## Matching the strain normal to the plane of TiTa2Nb3N6 (P3m1) to a goal through the biaxial strain in the (0001) plane

The question here is at which biaxial strain in the (0001) plane the strain normal to the plane of TiTa2Nb3N6 (P3m1) reaches -0.187 %, within 0.040 %. We answer it with PET-MAD-S 1.6 calculations in UPET 0.3.1. The available settings are limited to -1.6, -0.8, +0.8 and +1.6 %.

The first run, at +1.6 %, gives -0.395 %.

Our current value is too low, and a crystal that is stretched in a plane usually gets thinner across it. The search therefore moves to +0.8 %, which gives -0.195 %.

This lies within the tolerance around the target of -0.187 %, and the search stops after two runs.